### Identifying, among crystals of space group R3, a crystal with a given longitudinal speed of sound

To find which of 12 crystals of space group R3 reaches a longitudinal speed of sound of 6.630 km/s to within 0.200 km/s, candidates were calculated in turn using r2SCAN as implemented in VASP 6.6.1.

The candidates are listed below together with their known mean atomic masses.

\begin{tabular}{lr}
\hline
candidate & mean atomic mass (u) \\
\hline
Al3GaO6 & 24.7 \\
Cd6Se5S & 91.8 \\
ScAlGa2O6 & 30.7 \\
PdPt3Te5Se3 & 130.5 \\
AlGa3O6 & 33.2 \\
Si13Sn & 34.6 \\
Co3IrSi4 & 60.2 \\
Co3PtSi4 & 60.5 \\
Hg6Se5S & 135.9 \\
Si13Ge & 31.3 \\
TiPbBi2O6 & 76.9 \\
Co3PdSi4 & 49.4 \\
\hline
\end{tabular}

Among crystals of space group R3, a higher mean atomic mass has in earlier results mostly gone with a lower longitudinal speed of sound, which served as a guide in choosing the next candidate.

1. The initial candidate, Si13Ge, has a calculated longitudinal speed of sound of 8.555 km/s.
2. The result lies above the target, and the search moves to a higher mean atomic mass. For Co3PtSi4 (60.5 u) the calculation yields 6.364 km/s.
3. A straight line through the last two results puts the target at a mean atomic mass of about 57.0 u. Of the remaining candidates, Co3IrSi4 comes closest with 60.2 u, and it gives 6.692 km/s.

This crystal is therefore the one that was sought, and the search ended there.